**Finding a target band gap among crystals of space group P3 that contain oxygen**

Among 10 crystals of space group P3 that contain oxygen, I looked for one with a band gap of 4.47 eV to within 0.09 eV, running LDA in VASP 6.6.1 on one candidate after the other. For each candidate, the volume per atom from earlier calculations is as follows.

```
candidate,volume per atom (Å³)
Rb4WSeO6,21.34
Si3SnO8,17.18
Cs2Rb2WSeO6,22.53
Cs4WTeO6,24.98
Cs4WSeO6,24.50
Cs3RbWSeO6,23.27
Si3GeO8,16.00
TiSi3O8,17.35
CsRb3WSeO6,22.04
Cs4WSO6,23.89
```

The choice follows a trend seen in earlier results for crystals of space group P3 that contain oxygen: those with a larger volume per atom mostly have a smaller band gap. First up is TiSi3O8. Its band gap comes out at 4.32 eV. Since the value falls short, a candidate with a smaller volume per atom comes next. That is Si3SnO8 (17.18 Å³), which gives 3.41 eV. Against the rule of thumb, Si3SnO8 took the value further from the target. Clearly the volume per atom does not decide everything, and the search continues. To bring the value up, the next candidate has a smaller volume per atom: Si3GeO8 (16.00 Å³). The result is 4.53 eV. This is close enough to 4.47 eV, and the search ends here after three runs.